## Strain along [11-20] under uniaxial stress needed for a chosen maximum zone-centre phonon frequency without LO shift in Ta2Al3Co (R-3m)

This search uses SevenNet-l3i5 in SevenNet 0.13.0 to find out at which strain along [11-20] under uniaxial stress the maximum zone-centre phonon frequency without LO shift of Ta2Al3Co (R-3m) comes to 587.4 cm⁻¹, within 0.6 cm⁻¹. The available settings are limited to -0.5, 0, +0.5 and +1 %.

First up is 0 %, giving 592.1 cm⁻¹.

The value is too high so far. One run is not enough to tell which direction helps, so we try +0.5 % next, which gives 589.3 cm⁻¹.

Drawing a straight line through the last two results puts the target near +0.84 %. We run the nearest available setting, +1 %, and get 586.3 cm⁻¹.

The target of 587.4 cm⁻¹ lies between what +0.5 % and +1 % give, and those two are neighbours, so no setting remains to try. Neither result is within tolerance. The best available is +1 % with 586.3 cm⁻¹, and linear interpolation suggests about +0.82 %.